Which of these 9 crystals that contain nitrogen reaches a density of states near the Fermi level of 0.536 states/eV per atom, to within 0.010 states/eV per atom? Candidates were calculated one by one, BLYP in VASP. The input structures are PBEsol-relaxed.

Candidates with their known mean atomic mass:

| candidate | structure | mean atomic mass (u) |
|---|---|---|
| TaNb3N4 | Imm2 | 64 |
| NbN | wurtzite | 53 |
| NbN | WC type | 53 |
| Ta4CN3 | Cmmm | 97 |
| Ti2AlN | P6_3/mmc | 34 |
| ZrWN2 | P-6m2 | 76 |
| V4CN3 | Cmmm | 32 |
| ZrTi2N2O | I4mm | 38 |
| TiN | rock salt | 31 |

Among crystals that contain nitrogen, a higher mean atomic mass has mostly gone with a lower density of states near the Fermi level in earlier results, so the search uses that. The calculated density of states near the Fermi level of NbN (WC type), the first candidate, is 0.122 states/eV per atom. Too low. Moving to a lower mean atomic mass, I ran V4CN3 (mean atomic mass 32 u) and got 0.753 states/eV per atom. From a straight-line estimate the target should lie at a mean atomic mass of about 39 u. Next is ZrTi2N2O (38 u), giving 0.542 states/eV per atom. That is close enough to 0.536 states/eV per atom to be within the tolerance, so this crystal is the one sought.